Finding a target formation energy among crystals that contain bismuth

Which of 9 crystals that contain bismuth has a formation energy of -1.629 eV/atom, within 0.080 eV/atom? The formation energy is calculated for one candidate at a time, with PBEsol in GPAW.

We start from earlier calculations. They give the following mean nearest-neighbour distance for the candidates.

```
candidate                  mean nearest-neighbour distance (Å)
Zr2Co2BiSb (R3m)                                         2.596
NaBiTe2 (R3m)                                            2.930
Al2In2Bi3P (Pmm2)                                        2.618
TaBi2SbO8 (Cm)                                           2.016
CuAg5Bi2 (Pm)                                            2.824
AlBiO3 (cubic perovskite)                                2.036
GaIn2Bi3 (C222)                                          3.036
ScMn2BiO6 (R3)                                           2.026
MgCuBi (half-Heusler)                                    2.743
```

The choice is guided by earlier results. In crystals that contain bismuth, a larger mean nearest-neighbour distance mostly comes with a higher formation energy.

1. Candidate one is GaIn2Bi3. Its calculated formation energy is 0.010 eV/atom.
2. Above target, so the search turns to a smaller mean nearest-neighbour distance. AlBiO3 has 2.036 Å and gives -2.081 eV/atom.
3. Too low. We move to a larger mean nearest-neighbour distance and pick Zr2Co2BiSb (2.596 Å). The result is -0.676 eV/atom.

After three runs, no match has turned up. The guiding rule, together with these results, places the wanted mean nearest-neighbour distance between 2.036 Å and 2.596 Å. No candidate left to try lies inside that window. Of all the crystals computed, AlBiO3 came nearest, with -2.081 eV/atom.